Calculations with PBE+D3(BJ), run in VASP 6.6.1, are used to find the biaxial strain in the (010) plane at which TaW3S8 (Pmm2) has a mean nearest-neighbour distance of 2.4273 Å to within 0.0009 Å. Runs can be performed only at -1, 0, +1 and +2 %.

At 0 %, the first result is 2.4150 Å. Because stretching a crystal usually moves its atoms apart, a value that is too low points towards +1 %. That setting yields 2.4212 Å. A linear estimate from the last two runs puts the target near +2.0 %. The closest setting available, +2 %, gives 2.4276 Å. That meets the target of 2.4273 Å within the tolerance, and the search stops after three runs.